Using SIESTA with PBE, candidates from 12 crystals that contain antimony are calculated one by one until one has a minimum direct gap of 0.24 eV within 0.05 eV.

Known values of mean atomic mass for the candidates are as follows.

<table>
<tr><th>candidate</th><th>structure</th><th>mean atomic mass (u)</th></tr>
<tr><td>Al2Ga2Sb3As</td><td>R3m</td><td>79</td></tr>
<tr><td>Li3Sb</td><td>P6_3/mmc</td><td>36</td></tr>
<tr><td>Al3Sb2As</td><td>P3m1</td><td>67</td></tr>
<tr><td>Ta3SbO10</td><td>Pm</td><td>59</td></tr>
<tr><td>Sr2Ca2Sb2O</td><td>Imm2</td><td>74</td></tr>
<tr><td>K2LiSb</td><td>Cmcm</td><td>52</td></tr>
<tr><td>Sb2O3</td><td>P-3m1</td><td>58</td></tr>
<tr><td>Al5Sb2As2P</td><td>R3m</td><td>56</td></tr>
<tr><td>Sr4Sb2O</td><td>I4/mmm</td><td>87</td></tr>
<tr><td>Al2GaSb2As</td><td>Imm2</td><td>74</td></tr>
<tr><td>Ga5SbP4</td><td>Imm2</td><td>59</td></tr>
<tr><td>Li2NbSbO6</td><td>R-3</td><td>32</td></tr>
</table>

Earlier results for crystals that contain antimony show that those with a higher mean atomic mass mostly have a smaller minimum direct gap. This guides the choice.

1. Starting with Al5Sb2As2P gives 0.55 eV.
2. That is too high, so a crystal with a higher mean atomic mass is next: Al3Sb2As, whose mean atomic mass is 67 u. It gives 0.41 eV.
3. From the last two results, a straight line points to a mean atomic mass near 80 u. Running Al2Ga2Sb3As, at 79 u, gives 0.27 eV.

This crystal is the one sought, matching 0.24 eV. The search ends after three runs.